This search looked for the biaxial strain in its plane that brought the mean nearest-neighbour distance of NbO2 (single layer) to 2.085 Å, within 0.001 Å, using PBE calculations in Quantum ESPRESSO. The calculations could be set up only at the following settings: -0.5, 0, +0.5 and +1 %.

The first run, at 0 %, gave 2.083 Å. At this point the result was too low. It is known that stretching a crystal usually moves its atoms apart, so the search moved to +0.5 %. This gave 2.088 Å. No setting met the target. The target of 2.085 Å lay between the results for the neighbouring settings 0 % and +0.5 %, but neither result was within the tolerance. The closest was 0 %, with 2.083 Å. A straight line between the two results reaches the target at about +0.20 %.